## Finding the biaxial strain in the (001) plane that gives NbVTl6O8 (Amm2) a chosen mean nearest-neighbour distance

Our goal: tune the biaxial strain in the (001) plane until the mean nearest-neighbour distance of NbVTl6O8 (Amm2) comes to 2.0868 Å, to within 0.0005 Å. Each run is a PBE calculation done in Quantum ESPRESSO. The settings we can run are -1.6, -0.8, 0, +0.8 and +1.6 %, and those are the only ones available to us.

We begin at 0 %, which gives 2.0934 Å.

Here the physics tells us where to go: stretching a crystal usually moves its atoms apart. Our value is too high, so we step to -1.6 % and get 2.0871 Å.

That is within the tolerance, and the search stops after two runs.